**A crystal with a chosen Debye temperature, picked from crystals of space group P4/mmm**

Target: a Debye temperature of 195.7 K, within 10.0 K. Candidates: 11 crystals of space group P4/mmm. Each is calculated in turn with PET-OMAD-S in UPET. Known volume per atom, taken from earlier calculations, per candidate:

| candidate | volume per atom (Å³) |
|---|---|
| TiTaMo2 | 15.836 |
| NaBi | 27.786 |
| ScHfRu2 | 16.145 |
| La2SbAs | 31.546 |
| ScAlRh2 | 14.541 |
| Mg4SiSn | 23.224 |
| InTlSeS | 24.022 |
| SrCaO2 | 15.298 |
| SbSe3 | 23.481 |
| LuBi2ClO4 | 16.347 |
| Cs2AuPCl6 | 26.550 |

For crystals of space group P4/mmm, earlier results indicate that the Debye temperature is mostly lower where the volume per atom is larger. The search uses this to decide which candidate to try. Run 1 is NaBi. Its Debye temperature comes out as 161.7 K. That is too low. So the next candidate has a smaller volume per atom: Cs2AuPCl6, with 26.550 Å³. It gives 198.8 K. This crystal meets the target. Done.